### A target maximum gap near the Fermi level among point defects in crystals that contain selenium

Here are 12 point defects in crystals that contain selenium. We want one whose maximum gap near the Fermi level comes to 1.20 eV, within 0.04 eV. Candidates are calculated one after another with PBE in GPAW.

For each candidate, the distance to the site's neighbours comes from earlier calculations. They are listed below.

```
candidate   crystal structure                             defect  mean distance to neighbours (Å)
Ge2SnTe2Se               P3m1         Cl-doped, cell of 24 atoms                            2.858
Ga2In2SeS3                 Pm         Pb-doped, cell of 32 atoms                            2.787
MoSeS                       –                       25% P, sheet                            2.424
NaTiCu3Se4              P-43m         Cd-doped, cell of 36 atoms                            2.705
CaCdSeS                  Pmm2                             25% Ga                            2.528
BaCu2Se2               I4/mmm         Br-doped, cell of 25 atoms                            3.378
Zn5SeS4                   R3m         Au-doped, cell of 30 atoms                            2.509
MnSe                     R-3m         Fe-doped, cell of 28 atoms                            2.651
Zn2SeS                   P3m1                           11.1% Cl                            2.630
ZnCdSeS                  Pmm2         Al-doped, cell of 32 atoms                            2.389
Al2TeSe                     –  Bi-doped, sheet, cell of 36 atoms                            2.773
Zn4Te2SeS                P3m1         Cd-doped, cell of 32 atoms                            2.686
```

In earlier results for point defects in crystals that contain selenium, those with a larger distance to the site's neighbours mostly had a smaller maximum gap near the Fermi level. This rule shapes which candidate comes next.

We start with Br-doped BaCu2Se2. The calculation gives 0.75 eV.

The result is too low. The next pick is Cl-doped Ge2SnTe2Se, with a smaller distance to the site's neighbours of 2.858 Å. It returns 0.21 eV.

The guide misleads here. The result for Cl-doped Ge2SnTe2Se moved away from the target, showing that the distance to the site's neighbours is not everything. We keep going. To bring the value up I need a smaller distance to the site's neighbours, so I calculate MoSeS with 25% P (2.424 Å) and find 1.22 eV.

That result is close enough to the target of 1.20 eV. The search ends with this crystal.